Which of 14 films with (110) faces has an electron affinity of 2.19 eV, within 0.20 eV? We calculate the electron affinity one candidate at a time with LDA in SIESTA. The candidates and their mean nearest-neighbour distances, known from earlier calculations, are listed below.

```
candidate       crystal structure                     film  mean nearest-neighbour distance (Å)
SrZnTe2(110)                    –   9 Å, Zn at the surface                               2.8995
InCuTe2(110)                I-42d                    4.4 Å                               2.5784
CdS(110)              zinc blende                   14.4 Å                               2.4725
Cs5I2Cl3(110)                   –   14 Å, I at the surface                               3.4427
MgZnO2(110)                P4/mmm                    6.4 Å                               2.0845
Cs5Br2Cl3(110)                  –  14 Å, Br at the surface                               3.4318
Zr2Sn3O10(110)                  –   7 Å, Zr at the surface                               1.9950
HgSe(110)             zinc blende                   17.4 Å                               2.5907
HgTe(110)                       –   7 Å, Te at the surface                               2.7799
InN(110)              zinc blende                    5.3 Å                               2.0855
CsK2I3(110)                     –   10 Å, K at the surface                               3.6097
SnO2(110)                       –   7 Å, Sn at the surface                               2.0164
GaCuSe2(110)                I-42d                    5.9 Å                               2.3694
SrTe(110)                       –   9 Å, Sr at the surface                               3.1757
```

Previous results for films with (110) faces suggest that their electron affinity mostly falls as the mean nearest-neighbour distance rises, being smaller where the mean nearest-neighbour distance is larger. This relation guided which candidates were tried.

The first candidate is MgZnO2(110), whose electron affinity comes out as 3.07 eV.

To bring the result down, we choose a crystal with a larger mean nearest-neighbour distance, GaCuSe2(110) at 2.3694 Å, which gives 4.89 eV.

The result for GaCuSe2(110) runs against the rule of thumb and away from the target, indicating that the mean nearest-neighbour distance does not fully determine it. The search proceeds. With the result too high, the search moves to Cs5Br2Cl3(110), whose mean nearest-neighbour distance of 3.4318 Å is larger, and obtains 0.78 eV.

Following a linear estimate of about 3.0673 Å for the mean nearest-neighbour distance, we choose SrTe(110), the closest remaining candidate at 3.1757 Å, and obtain 2.25 eV.

This crystal therefore meets the target of 2.19 eV, which completes the search after four runs.